Here we have 14 crystals that contain molybdenum, and we look for one with a density of states near the Fermi level of 0.382 states/eV per atom, within 0.010 states/eV per atom. The density of states near the Fermi level is calculated for one candidate at a time with HSE06 in VASP 6.6.1. Keep in mind that the structures were first relaxed with r2SCAN, and only then were the values calculated with another method.

Here is the mean atomic mass of each candidate, which is already known:

| candidate | structure | mean atomic mass (u) |
|---|---|---|
| PtWMo2 | Amm2 | 143 |
| TaMo | Cmmm | 138 |
| TiMoCN | R3m | 42 |
| Zr2Mo2C3N | R-3m | 53 |
| NbMo | Cmmm | 94 |
| VMo | Cmmm | 73 |
| TiMoC2 | R-3m | 42 |
| AlMo | Cmmm | 61 |
| WMoSi2C4 | P3m1 | 48 |
| MoN | NiAs type | 55 |
| MoP | NiAs type | 63 |
| Mo3B2 | P4/mbm | 62 |
| TiTaMoC3 | P3m1 | 60 |
| MoB2 | R-3m | 39 |

To choose well, we use what earlier results show for crystals that contain molybdenum, namely that a higher mean atomic mass mostly comes with a higher density of states near the Fermi level.

We start with TiTaMoC3. Its density of states near the Fermi level comes out as 0.262 states/eV per atom.

We are below the target, which points to a higher mean atomic mass. The next candidate is NbMo, with a mean atomic mass of 94 u, and it gives 0.528 states/eV per atom.

Following a straight line through the two latest results, we want a mean atomic mass near 75 u. VMo, with 73 u, is the closest one left. It gives 0.660 states/eV per atom.

The value for VMo went the wrong way, even though its mean atomic mass suggested otherwise. So the mean atomic mass is not all that counts, and we continue. Since the result is too high, the next candidate should have a lower mean atomic mass. We take Mo3B2 (62 u) and get 0.383 states/eV per atom.

This crystal meets the target of 0.382 states/eV per atom, so no more candidates need to be checked. In total the search took four runs.